Finding the shear strain between [1-100] and [0001] that gives TaB2 (P6/mmm) its wanted maximum zone-centre phonon frequency without LO shift

For TaB2 (P6/mmm), we search for the shear strain between [1-100] and [0001] that brings the maximum zone-centre phonon frequency without LO shift to 739.66 cm⁻¹, within 0.60 cm⁻¹. Each run uses MACE-MPA-0 in MACE 0.3.16. Only the settings 0, +1.8, +3.6 and +5.4 % are available for a run, and the search stays within them.

A first run at +5.4 % returns 750.98 cm⁻¹. The search starts at the end of the available range, but the value there is too high. As a result, every remaining candidate lies on one side, and +1.8 % comes next. It yields 741.07 cm⁻¹. The last step goes the right way but not far enough, so we move on to 0 %. It gives 739.62 cm⁻¹. This meets the target of 739.66 cm⁻¹ within the tolerance, after three runs in total.